The question was which of 15 crystals of space group Cm that contain nitrogen came to a band gap of 2.82 eV, within 0.10 eV. Candidates were calculated one after the other with PBE in GPAW 26.7.0. Before the runs, the mean atomic mass of all candidates was available, as follows.

```
candidate,mean atomic mass (u)
Sc2AlInN4,36
Zr2HfTiN4,58
AlGaInN3,42
YAl4InN6,33
Ta5WN3,126
HfSiN2O,50
ScAl4InN6,29
Al5InN6,28
ScAl2N3,23
Zr2Hf3C2N3,78
InAlN2,42
AlGaIn2N4,48
AlIn5P2N4,60
Ba2Ti2N3F3,47
TaNbN2,75
```

Earlier results for crystals of space group Cm that contain nitrogen showed that those with a higher mean atomic mass mostly had a smaller band gap. This guided the choice of candidates.

First candidate: Zr2HfTiN4. Its band gap came out as 0.00 eV. The last result was below the target. Next was ScAl2N3, chosen for its lower mean atomic mass of 23 u, and it gave 3.45 eV. A straight line through the last two results put the target at a mean atomic mass of about 29 u. Of those left, ScAl4InN6 came nearest (29 u) and gave 2.75 eV. Its result lay within the tolerance, so this was the crystal looked for. The search ended after three runs.